The target is a minimum direct gap of 3.406 eV ± 0.020 eV for Sr2TiSnO6 (I4/m). The biaxial strain in the (001) plane is varied, and each setting is evaluated with r2SCAN in VASP. These calculations start from structures relaxed with a different method, PBE. The runs are restricted to the settings -2.4, -1.2, 0, +1.2 and +2.4 %.

The first setting tested was 0 %, giving 3.289 eV. As the result lies below the target and the trend is not yet known, a second point was calculated at -2.4 %, with the result 3.524 eV. A linear estimate from the last two results places the target near -1.2 %. The closest available setting is -1.2 %, which gave 3.401 eV. The required value of 3.406 eV is reproduced within the tolerance. No further settings were tried.

The runs are summarised below in chronological order.

| strain (%) | minimum direct gap (eV) |
|---|---|
| 0 | 3.289 |
| -2.4 | 3.524 |
| -1.2 | 3.401 |